Runs with optB88-vdW in SIESTA are used to locate the strain along [1-100] under uniaxial stress at which the uniaxial stress of Ga4TeSeS2 (P3m1) equals −1.6 GPa, within 0.2 GPa. Only the following settings are open for runs: -2, -1, +1 and +2 %.

First run at +1 %: 0.6 GPa. The value is too high. More stretching needs more tensile stress, so the search moves to −2 %, which gives −1.6 GPa. The target was −1.6 GPa, and this result is within tolerance. Done.